A search of crystals of space group F-43m that contain cobalt by elastic constant C44

The question is which of 12 crystals of space group F-43m that contain cobalt has an elastic constant C44 of 84.2 GPa, within 5.0 GPa. I calculated the elastic constant C44 for one candidate at a time, with SevenNet-l3i5 in SevenNet. Here is the mean nearest-neighbour distance of each candidate, taken from earlier calculations.

| candidate | mean nearest-neighbour distance (Å) |
|---|---|
| NbMnInCo | 2.6764 |
| FeCoNi2 | 2.4245 |
| TiCo4Mo | 2.4850 |
| NbMnGaCo | 2.5943 |
| MnCoNiSi | 2.4458 |
| TiNbCo4 | 2.4950 |
| MnCoNi2 | 2.4270 |
| HfCo4Mo | 2.5168 |
| TaCo4Mo | 2.4887 |
| ZnCoRuSi | 2.5210 |
| MnCoNiGe | 2.4927 |
| MnCoNiPb | 2.6510 |

For crystals of space group F-43m that contain cobalt, earlier results link the two properties in opposite directions. Those with a larger mean nearest-neighbour distance mostly have a lower elastic constant C44. I picked candidates on that basis.

I started with TaCo4Mo, which gives 110.8 GPa.

The result is above the target. I moved to a crystal with a larger mean nearest-neighbour distance, ZnCoRuSi with 2.5210 Å. It comes out at 28.1 GPa.

From the last two runs, a linear estimate gives a mean nearest-neighbour distance of roughly 2.4991 Å. TiNbCo4 has 2.4950 Å, the nearest of those left. The result is 83.6 GPa.

So this is the crystal that meets 84.2 GPa.